Searching among crystals that contain phosphorus for a target effective hole mass

Which of 9 crystals that contain phosphorus has an effective hole mass of 1.26 mₑ, within 0.03 mₑ? The effective hole mass is calculated for one candidate at a time, with rVV10 in the unnamed plane-wave code. The following table gives the band gap of the candidates, as obtained in earlier calculations.

```
candidate  structure  band gap (eV)
InB2PN2           Cm           0.46
GaAsP2S6          R3           0.93
PTeH2C8F3        P-1           1.03
AlB2PN2           Cm           1.44
SnPS3             Pc           1.79
SnPBr           P3m1           0.32
ScPbPI2        P-6m2           0.59
GaB2PN2           Cm           1.42
GaAsP2Se6         R3           0.51
```

The choice is guided by earlier results for crystals that contain phosphorus, which show that those with a larger band gap mostly have a larger effective hole mass.

The first candidate is GaAsP2Se6, and its effective hole mass comes out as 0.56 mₑ. The result falls short of the target. The next candidate therefore has a larger band gap: AlB2PN2 (1.44 eV), which gives 1.24 mₑ. This crystal is therefore the one that was sought, and the search ends here.